The task is to find the strain along [100] under uniaxial stress at which Si2GeC5 (Cm) has a band gap of 2.069 eV, to within 0.004 eV. Each run uses GFN1-xTB in tblite 0.8.0. Runs can only be done at -2, -1, 0, +1 and +2 %. Nothing in between is available.

Starting at -1 %, the calculation returns 2.108 eV. Too high so far, and one run alone gives no direction. At +1 %, the second run yields 2.066 eV. The target of 2.069 eV is met within the tolerance, and the search finishes after two runs.